Target: a band gap of 1.341 eV for Ag5PS4Cl2 (Amm2), within 0.005 eV. The biaxial strain in the (010) plane is varied. Runs use PBE in VASP 6.6.1. Runs are available only at -1.6, -0.8, 0, +0.8 and +1.6 %.

First run: −0.8 %, giving 1.353 eV. That is too high. One run does not show which way to go. A second run is made at −1.6 %. It gives 1.377 eV.

That step went the wrong way. The next run is at 0 % instead. It gives 1.326 eV. No setting meets the target. The target of 1.341 eV lies between the results for −0.8 % and 0 %, but neither is within the tolerance. The closest is −0.8 %, with 1.353 eV. A straight line between the two results reaches 1.341 eV at about −0.44 %.